The aim is to find the pressure at which Si2N2O (Cmc2_1) has a minimum direct gap of 4.9 eV (tolerance 0.1 eV). Calculations were run with LDA in GPAW 26.7.0. Structures were taken as relaxed with PBEsol prior to the calculations reported here. The available settings are limited to 0, 5, 10 and 20 GPa.

A first calculation at 20 GPa returns 6.0 eV.

The first run used a setting at one end of the available range, and its value was too high. Only settings on one side therefore remain, and the next is 10 GPa, which gives 5.7 eV.

The direction was correct but the step too short. A run at 0 GPa returns 4.9 eV.

This meets the target within the tolerance, and the search finished after three runs.